For LiZrPt2 (Heusler), the mean nearest-neighbour distance depends on the pressure. We look for the setting that gives 2.7383 Å, within 0.0020 Å, using PBEsol in GPAW. The choice is restricted. Runs are possible at 0, 2, 4 and 6 GPa, and not at values in between.

The search begins at 0 GPa, and this run gives 2.7489 Å. Here the result is too high. Since pressure usually brings the atoms closer together, we can tell where to look rather than guess. The next run uses 4 GPa, and it yields 2.7263 Å. The last two runs define a straight line. It meets the target at about 1.9 GPa, so we take the nearest setting, 2 GPa. The result is 2.7373 Å. We are now within the tolerance, and the search is complete.

The runs described so far are gathered below. Each row is one run, listed in the order in which it was made.

```
pressure (GPa)  mean nearest-neighbour distance (Å)
0                                            2.7489
4                                            2.7263
2                                            2.7373
```